We searched 14 crystals of space group Pm for a crystal whose minimum direct gap equals 0.5 eV to within 0.1 eV, calculating one candidate at a time with LDA in VASP.

Earlier calculations had given the mean nearest-neighbour distance of every candidate. These values are collected in the following table.

```
candidate    mean nearest-neighbour distance (Å)
ScSb3Te5Se                                  2.87
Mg3Cd4HgSe8                                 2.57
In7BAs2P6                                   2.39
BaCaZr2O6                                   2.14
Mg3Zn5S8                                    2.32
Mg3Cd4HgTe8                                 2.77
Si5GeN8                                     1.73
YAlGa2P4                                    2.37
Al2In2As3P                                  2.45
Cd8Se7S                                     2.58
AlGaAsP                                     2.37
Mg3Cd4HgS8                                  2.45
Ge3Sn3N8                                    1.90
MgZn2CdO4                                   1.97
```

Among crystals of space group Pm, earlier results showed that the minimum direct gap was mostly smaller where the mean nearest-neighbour distance was larger, and candidates were chosen accordingly.

A first calculation for Mg3Cd4HgS8 yielded a minimum direct gap of 1.2 eV. The result was too high, so a crystal with a larger mean nearest-neighbour distance was chosen next: Cd8Se7S, with a mean nearest-neighbour distance of 2.58 Å. It gave 0.5 eV. This crystal met the requirement, and the search ended after two runs.